# Tuning the lattice parameter c of La2YTaO7 (Cmmm) by pressure

Runs with PBEsol in SIESTA are used to pin down the pressure at which the lattice parameter c of La2YTaO7 (Cmmm) equals 3.897 Å, to within 0.001 Å. Runs can only be done at 0, 2.5, 5, 7.5 and 10 GPa. Nothing in between is available.

Starting at 0 GPa, the result is 3.909 Å. 2.5 GPa was chosen next because pressure usually shortens the lattice parameters and the last value was too high. It comes out at 3.903 Å. Drawing a straight line through the last two points puts the target near 5.0 GPa. We run the nearest available setting, 5 GPa, and get 3.897 Å. That is near enough to 3.897 Å. Search finished after three runs.